## Search for an effective electron mass target among crystals that contain oxygen

Which of the 8 crystals that contain oxygen has an effective electron mass of 0.209 mₑ, to within 0.030 mₑ? Calculations with PBEsol in SIESTA answer this, taking one candidate at a time. The minimum direct gap of each candidate is known from earlier calculations and is listed below.

```
candidate,minimum direct gap (eV)
SiGe2PbO8 (P2),0.693
LaScO3 (P3m1),3.754
GeSnO4 (P6_3mc),1.389
Ba2ScBiO6 (R-3),1.443
Sc2SnPbO6 (R3),2.246
SrTiO3 (cubic perovskite),2.189
ZrHf4O10 (C2/m),3.600
Ca2TiPbO6 (P4/mmm),1.199
```

Rule from earlier results, limited to crystals that contain oxygen: a larger minimum direct gap mostly goes with a larger effective electron mass. This rule guides the choice.

1. Calculation begins with GeSnO4, which gives 0.251 mₑ.
2. The value is above the target, which calls for a smaller minimum direct gap. Ca2TiPbO6, at 1.199 eV, gives 0.195 mₑ.

The tolerance is met, and this crystal is the one looked for. The search took two runs.